At which pressure does the density of CdCuF4 (P4/mmm) reach 6.55 g/cm³, within 0.02 g/cm³? Calculations with LDA in GPAW 26.7.0 answer this. The possible settings are 0, 3, 6, 9 and 12 GPa. Values between them were not calculated.

At 0 GPa, the first result is 6.30 g/cm³.

The result so far was too low. Since pressure raises the density, the next run used 6 GPa. It gave 6.56 g/cm³. This is close enough to the target. The search took two runs in all.